For ZnSe (P4/nmm), the biaxial strain in the (001) plane is sought at which its maximum zone-centre phonon frequency without LO shift comes to 238.8 cm⁻¹, within 2.0 cm⁻¹, by means of r2SCAN+D3(BJ) calculations performed with the unnamed code. Calculations are available only at -3, -1.5, 0, +1.5 and +3 %, so the answer can be given only in terms of these settings.

A first calculation at 0 % gives a value of 246.1 cm⁻¹. Since the result is too high and the direction of change is not yet known, a second run is carried out at -3 %, which yields 261.1 cm⁻¹. Drawing a straight line through the two most recent runs places the target at roughly +1.5 %, so the next run is made at the nearest available setting, +1.5 %, and gives 238.3 cm⁻¹. No further calculation is required, as this result already lies within the tolerance.